Target: a band gap of 1.475 eV, within 0.200 eV, among 12 crystals that contain magnesium. Calculations are PBEsol in ABINIT, one candidate per run. The structures are not relaxed at this level. I took them from a PBE relaxation done beforehand. I list the known mean atomic mass of every candidate here:

| candidate | structure | mean atomic mass (u) |
|---|---|---|
| Mg2Pb | antifluorite | 85.27 |
| MgCuS2 | P-4m2 | 37.99 |
| MgZn2Hg3S6 | P3m1 | 79.10 |
| BaMgTi2O6 | Pmm2 | 35.34 |
| Mg2SnO4 | spinel | 33.05 |
| MgTiO3 | R-3 | 24.03 |
| Mg2ZnSe2S | I-4m2 | 50.67 |
| Sr2CaMgF8 | I4/mmm | 32.63 |
| MgSiAs2 | I-42d | 50.56 |
| MgZn3O4 | Cm | 35.56 |
| YbMg2BiSb | P3m1 | 110.48 |
| Mg3N2O8 | P2_1/c | 17.61 |

For crystals that contain magnesium, earlier results suggest that when the mean atomic mass is higher, the band gap is mostly smaller. That guides my next pick.

1. Candidate 1 is Mg3N2O8. Result: 5.033 eV.
2. Too high. I moved to Mg2Pb, whose mean atomic mass is higher (85.27 u), and got 0.000 eV.
3. That falls short, so I went to a lower mean atomic mass with Mg2ZnSe2S (50.67 u): 1.915 eV.
4. Above target. Next candidate: MgZn2Hg3S6, mean atomic mass 79.10 u, which is higher. It gives 0.247 eV.

The search turns up nothing further. What I have so far, together with the rule behind the search, places the wanted mean atomic mass between 50.67 u and 79.10 u. I have no untried candidate in that range. My closest result remains 1.915 eV, for Mg2ZnSe2S.